Among 13 crystals that contain lithium, which one has a minimum direct gap of 1.00 eV, within 0.20 eV? Calculations with r2SCAN+rVV10 in VASP 6.6.1 check one candidate at a time.

The table below gives the formation energy for each candidate. The values come from earlier calculations.

```
candidate  structure  formation energy (eV/atom)
LiYSe2          R-3m                     −1.9766
LiCl       rock salt                     −2.1178
NaLiTa2O6       Amm2                     −2.9086
LiInS2          R-3m                     −1.1552
Li2VSbO6         R-3                     −2.1840
LiHF2           R-3m                     −2.5054
LiInO2          R-3m                     −2.0087
LiLuRhSb       F-43m                     −0.9054
LiNbO3          P4mm                     −2.6492
LiInSe2         R-3m                     −0.9905
Li2SbPO6         R-3                     −2.0193
Li2NbSbO6        R-3                     −2.3431
LiGaO2          P4mm                     −1.7480
```

We choose by formation energy. For crystals that contain lithium, a higher formation energy has mostly gone with a smaller minimum direct gap.

Start with Li2VSbO6. The result is 2.20 eV.

The value is too high. A higher formation energy should help, so we try LiYSe2 (−1.9766 eV/atom). It gives 3.10 eV.

The rule of thumb did not hold for LiYSe2. Its result moved away from the target. The formation energy is not all that counts. The search goes on. Since the result was above the target, we moved to a higher formation energy and took LiInS2 (−1.1552 eV/atom), which gave 2.31 eV.

Above the target. The next candidate, LiLuRhSb, has a higher formation energy of −0.9054 eV/atom. It gives 1.11 eV.

This crystal fits. The search stops here.